The aim is to find the strain along [010] under uniaxial stress that brings the volume per atom of LiSiNO (Pca2_1) to 9.589 Å³, within 0.010 Å³. This is done by a sequence of calculations with PET-OMAD-S in UPET 0.3.1. The settings open to calculation are restricted to -3.6, -2.4, -1.2 and 0 %.

At -2.4 %, the first run yields 9.666 Å³. The value obtained so far is too high. Since stretching a crystal usually gives it more volume, the next run is made at -3.6 %, which gives 9.587 Å³. The target is thus met at -3.6 %, with 9.587 Å³, after two runs. Interpolated between the runs, the setting for exactly 9.589 Å³ is about -3.57 %.